I sought, among 12 crystals that contain gallium, a crystal with a formation energy of -1.697 eV/atom within 0.040 eV/atom. The formation energy was computed with PET-OMAD-S in UPET 0.3.1, one candidate at a time. The following table summarises the volume per atom of each candidate, taken from calculations carried out earlier.

| candidate | structure | volume per atom (Å³) |
|---|---|---|
| Al3GaAs2P2 | R3m | 21.6 |
| Ga3InSb3As | P3m1 | 28.5 |
| GaInSe2 | I4/mcm | 24.6 |
| Ga6AsP5 | C222 | 20.5 |
| Al2Ga3Sb4P | Imm2 | 26.8 |
| Sc2Ta2AlGa3Si4 | C2 | 15.9 |
| GaAuS2 | I-42d | 20.8 |
| Ga4SbAs2P | Cm | 23.4 |
| Al5GaAsP5 | Pmm2 | 20.8 |
| AlGa2In3Sb6 | C2 | 31.6 |
| Sc4GaN5 | R-3m | 10.8 |
| Sc3Ga2InN6 | C2/c | 10.8 |

Earlier results for crystals that contain gallium show that those with a larger volume per atom mostly have a higher formation energy. I use this to guide the choice of the next candidate.

The search starts with Ga4SbAs2P. Its formation energy is -0.259 eV/atom. The result is above the target. Moving to a smaller volume per atom, I took Sc4GaN5, at 10.8 Å³, which gives -1.706 eV/atom. The search is over: this is the crystal that meets the target of -1.697 eV/atom.